The target is a minimum optical phonon frequency of 124 cm⁻¹ for TiSi (Cmmm), within 1 cm⁻¹. We calculate with PBE in the unnamed plane-wave code to locate the strain along [010] under uniaxial stress that gives it. Runs are available at -1, 0, +1 and +2 % and at no other setting.

Our first run uses +2 % and returns 108 cm⁻¹.

Because the first run sits at an extreme setting and falls short of the target, every remaining candidate lies on one side of it. The next run uses +1 % and yields 115 cm⁻¹.

From the last two runs, a linear estimate puts the target at about -0.3 %. The run at 0 %, the nearest available setting, returns 124 cm⁻¹.

This falls inside the tolerance, and no further run is needed.